Finding the strain along [111] under uniaxial stress that brings Zn2CuAu (Heusler) to a chosen volume per atom

To find where the volume per atom of Zn2CuAu (Heusler) comes to 14.83 Å³, within 0.01 Å³, we vary the strain along [111] under uniaxial stress and calculate each setting with PBE in VASP. Each candidate setting must come from this list: -2, -1, 0, +1 and +2 %.

Starting at 0 %, we get 14.75 Å³.

The value so far is too low. Since stretching a crystal usually gives it more volume, the next run moves to +1 %, which gives 14.78 Å³.

Fitting a straight line to the last two runs, we expect the target at about +2.7 %. The run at +2 %, the nearest setting, returns 14.83 Å³.

This one is within the tolerance, and the search finishes.